### Workflow record: lattice parameter a of MgCu3O4 (P-43m) controlled by pressure

At which pressure would the lattice parameter a of MgCu3O4 (P-43m) come to 4.5582 Å, within 0.0060 Å? This was determined by PBE calculations in VASP. The set of settings at which runs could be made was restricted to 0, 4, 8 and 12 GPa.

Starting at 4 GPa, the calculated value was 4.5172 Å. At this point the result was too low. It is known that pressure usually shortens the lattice parameters. The search therefore moved to 0 GPa, which gave 4.5620 Å. The result lay close enough to the target of 4.5582 Å, so the search stopped here. An interpolation between the runs placed the exact value of 4.5582 Å at about 0.34 GPa.